We run VASP with PBE at several values of the biaxial strain in the (100) plane until the density of TaNbW2C4 (P2/m) lies within 0.01 g/cm³ of 13.19 g/cm³. Runs are possible only at -1, -0.5, 0, +0.5 and +1 %, and the search therefore stays within this set.

At -1 %, the first calculation yields 13.33 g/cm³. So far the value is too high. We know that stretching a crystal usually lowers its density. The next run therefore uses -0.5 % and returns 13.26 g/cm³. The last two runs define a line that meets the target at roughly 0.00 %. We take the nearest setting, 0 %, and get 13.19 g/cm³. The result meets the target of 13.19 g/cm³ within the tolerance, so the search stops here.